Screening crystals of space group P2_1/m for a target Young's modulus

Which of these 9 crystals of space group P2_1/m has a Young's modulus of 427.78 GPa, within 9.00 GPa? The Young's modulus is calculated with PBE in VASP 6.6.1, one candidate at a time.

The mean nearest-neighbour distance of each candidate comes from earlier calculations and is collected in the following table.

```
candidate  mean nearest-neighbour distance (Å)
Al2AsP                                    2.40
BaTeCNCl                                  2.08
ScGaInN3                                  2.21
Li4H3IO3                                  1.50
LaScO3                                    2.10
BiSb                                      2.99
WMoSi4                                    2.61
BaCNClO                                   1.92
KPH2                                      1.82
```

For crystals of space group P2_1/m, earlier results point to a simple pattern: the mean nearest-neighbour distance and the Young's modulus tend to rise together. A larger mean nearest-neighbour distance mostly means a higher Young's modulus, and the choice follows from that.

The first crystal calculated is BaCNClO. Its Young's modulus is 38.10 GPa.

Too low. Moving to a larger mean nearest-neighbour distance, the next choice is WMoSi4 (2.61 Å), which yields 427.76 GPa.

This crystal is within the tolerance, and the search is complete.